**Biaxial strain in the (0001) plane as a control on the density of NbNiS4 (P-6m2)**

At which biaxial strain in the (0001) plane does the density of NbNiS4 (P-6m2) reach 4.511 g/cm³, within 0.010 g/cm³? I answer this question with calculations using vdW-DF-cx in SIESTA. The available data are limited to the settings -1.2, 0, +1.2 and +2.4 %.

I started the search at 0 %, where the value comes out as 4.426 g/cm³. The value so far is too low. Since stretching a crystal usually lowers its density, I move to -1.2 %, which gives 4.512 g/cm³. That is close enough to 4.511 g/cm³, and the search is complete.